### Search over pressure for a target lattice parameter a of PaRbF6 (Cmme)

I wanted to find the pressure at which the lattice parameter a of PaRbF6 (Cmme) reaches 7.98 Å, within 0.02 Å, using PET-MAD-S 1.6+D3(BJ) calculations in UPET. I can only run calculations at the following settings: 0, 2.5, 5 and 7.5 GPa.

I began with a run at 7.5 GPa, which gave 7.64 Å.

At this point the result is too low. I know that pressure usually shortens the lattice parameters, so the next setting to try is 2.5 GPa. It gave 7.84 Å.

From a straight line through the last two runs I expected the target near -1.0 GPa. The run at 0 GPa, the nearest setting, gave 7.99 Å.

The result lies within the tolerance of the target, so no further runs are needed.